Sought here is the biaxial strain in the (0001) plane that gives Cd2TeSe (P3m1) an in-plane stress of −1.1 GPa within 0.1 GPa. The values come from PBE+D3 in CP2K 2026.2. At settings other than -1.6, -0.8, +0.8 and +1.6 %, no runs can be done.

A first calculation at −0.8 % returns −0.6 GPa. Next is −1.6 %, chosen because more stretching needs more tensile stress and the value so far is too high. It gives −1.2 GPa. The target of −1.1 GPa is met within the tolerance, and the search is complete after two runs. By interpolation, the setting for exactly −1.1 GPa is roughly −1.467 %.